Which of 8 crystals of three elements has a band gap of 4.1 eV, within 0.1 eV? The band gap is calculated with rev-vdW-DF2+U in VASP 6.6.1 for one candidate at a time. The structures used here had been relaxed beforehand with PBE.

Listed below is the mean atomic mass of every candidate, which is known in advance.

```
candidate  structure  mean atomic mass (u)
Zr3HfO8         Amm2                 48.35
TaV3O8          Cmmm                 38.48
Zr3TiO8         Amm2                 37.46
Ni3SO6            R3                 30.41
TiV3O8          Cmmm                 27.39
Zr3GeO8         Amm2                 39.52
RbNiCl3     P6_3/mmc                 50.10
NbV3O8          Cmmm                 31.14
```

Since earlier results for crystals of three elements show a higher mean atomic mass mostly going with a larger band gap, the candidates are chosen accordingly.

For TiV3O8, the first candidate, the result is 0.0 eV. The value falls short, so the choice falls on a higher mean atomic mass: Zr3HfO8 (48.35 u) yields 4.1 eV. The crystal thus meets the target within the tolerance, and the search ended.